**Selection of single layers that contain tellurium by ionisation energy**

Among 11 single layers that contain tellurium, one with an ionisation energy of 5.569 eV, within 0.070 eV, was sought. Candidates were calculated one after another with HSE06, using VASP. All crystals were taken in structures that had already been relaxed with PBEsol. The following table lists the band gap of every candidate, as obtained in earlier calculations.

| candidate | band gap (eV) |
|---|---|
| Bi6Te6SeS2 | 1.513 |
| CuTe2Br | 1.892 |
| BaSb2Te4 | 1.267 |
| ZnBiSbTe4 | 0.757 |
| WMo2Te2S4 | 2.055 |
| PbSb2Te4 | 1.149 |
| Sc2SnTe4 | 1.004 |
| CuTe2I | 1.825 |
| Sn4TeSe3 | 0.974 |
| CuTe2Cl | 1.894 |
| WTeO | 0.907 |

Among single layers that contain tellurium, a larger band gap had mostly gone with a higher ionisation energy in earlier results. The choice was guided by this. For the first candidate, CuTe2Br, the result was 5.879 eV. The value lay above the target, so CuTe2I, with a smaller band gap (1.825 eV), followed. It gave 5.822 eV. To bring the value down, Bi6Te6SeS2 was calculated next, its band gap being 1.513 eV and thus smaller. The result was 5.891 eV. The value for Bi6Te6SeS2 ran against the rule of thumb. The band gap was therefore not the only factor. A candidate with a smaller band gap was needed because the result was too high. BaSb2Te4, with 1.267 eV, gave 5.617 eV. After four runs, BaSb2Te4 gave 5.617 eV, which met the target.